# Tuning the mean nearest-neighbour distance of TaVSe4 (P-6m2) by biaxial strain in the (0001) plane

Calculations with PBE+D3(BJ), performed in GPAW, are used to determine the biaxial strain in the (0001) plane at which TaVSe4 (P-6m2) attains a mean nearest-neighbour distance of 2.534 Å, within 0.001 Å. Results may be obtained at -1.6, -0.8, 0, +0.8 and +1.6 %, but not at intermediate or other settings.

At 0 %, the first run yields 2.541 Å. At this stage the result was too high. It is known that stretching a crystal usually moves its atoms apart. Accordingly, the search moved to −1.6 %, where the calculated value was 2.528 Å. Drawing a straight line through the two latest results gives about −0.86 % for the target. The run is made at −0.8 %, the nearest available setting, and yields 2.534 Å. The result 2.534 Å at −0.8 % meets the target, and the search ends after three runs.